We searched for the share of Hf replaced by Ti that brings the band gap of ZrHf3O8 (P-42m) to 3.58 eV within 0.08 eV, calculating each setting with PBEsol+U in VASP 6.6.1. Calculations are available only at 0, 33.3, 66.7 and 100 %, so the answer is limited to these settings.

We started at 66.7 %, which gives 3.24 eV. That falls short of the target. To learn which way to move, we ran a second calculation at 33.3 %, with a result of 3.63 eV. This is within the tolerance, which ends the search after two runs. By interpolation between the runs, 3.58 eV itself corresponds to about 37.6 %.